## Finding the share of Cl replaced by I at which KCl (rock salt) reaches a chosen lattice parameter a

The aim here is a lattice parameter a of 6.48 Å for KCl (rock salt), accurate to 0.04 Å, and the setting to vary is the share of Cl replaced by I. All runs use PBEsol in VASP 6.6.1. It is worth stating the constraint explicitly: the only settings available for runs are 0, 25, 50, 75 and 100 %.

The first run, at 50 %, gives 6.70 Å. We are too high, but one run does not show which direction lowers the value. A second run at 75 % gives 6.87 Å. A linear estimate from the last two runs puts the target at roughly 18 %. The nearest setting is 25 %, which gives 6.50 Å. With this the target of 6.48 Å is reached within the tolerance, and the search ends after three runs.